Finding the strain along [001] under uniaxial stress at which Nb3WC2 (Cm) reaches a target transverse strain

Question: at which strain along [001] under uniaxial stress does the transverse strain of Nb3WC2 (Cm) reach 0.245 %, within 0.020 %? Calculations with PBEsol in VASP 6.6.1 answer it. Runs are possible only at -1, -0.5, +0.5 and +1 %.

The first try uses −0.5 % and yields 0.123 %.

With the value too low, the search turns to −1 %, because a crystal that is stretched in one direction usually shrinks across it. The run gives 0.248 %.

The value falls within the tolerance. No further run is needed.

Between the runs, an interpolation puts exactly 0.245 % at about −0.988 %.